Using VASP 6.6.1 with LDA, we look for the biaxial strain in the (001) plane at which the minimum direct gap of Ga3InCu4O8 (C2/m) comes to 0.94 eV, to within 0.01 eV. Sampling is restricted to -1.6, -0.8, 0, +0.8 and +1.6 %, with nothing in between.

A first calculation at 0 % returns 1.01 eV. One point cannot show which way lowers the value, so a second run is made at +1.6 %: 0.87 eV. A straight line through the last two runs reaches the target at about +0.80 %. The nearest available setting, +0.8 %, gives 0.94 eV. This falls within the tolerance, so the search for 0.94 eV ends with three runs.